The target is a lattice parameter b of 8.75 Å for In2Si2O7 (C2/m), with a tolerance of 0.01 Å. The setting varied is share of In replaced by Sc. Each run is a SevenNet-l3i5 calculation in SevenNet. Runs are available only at 0, 25, 50, 75 and 100 %.

Starting at 100 % gives a value of 8.60 Å. An extreme setting was tried first. The value it gave was too low. Only one direction is left open. With 50 %, the value is 8.68 Å. By a straight line through the last two results, the target lies at about 6 %. 0 % is the nearest setting that can be used. It gives 8.75 Å. This is within the tolerance of the target. The search ends.